Share of F replaced by H as a control on the volume per atom of CaF2 (fluorite)

The task is to find the share of F replaced by H at which the volume per atom of CaF2 (fluorite) reaches 13.05 Å³, within 0.03 Å³, using PBEsol calculations in GPAW. The available settings were limited to 0, 37.5, 50, 87.5 and 100 %.

A first run is made at 37.5 % and gives 13.17 Å³. Since the value is above the target and a single run gives no direction, a second run follows at 0 %, giving 13.31 Å³.

The last two runs, joined by a straight line, point to about 70 %. The run is made at 87.5 %, the nearest available setting, with a result of 12.97 Å³. A straight line through the last two runs reaches the target at about 67 %. The nearest available setting is 50 %, which gives 13.11 Å³. None of the settings meets the tolerance. The results for 50 % and 87.5 %, which are neighbours, lie on either side of 13.05 Å³. Closest is 50 % with 13.11 Å³, and linear interpolation between the two places the target near 66 %.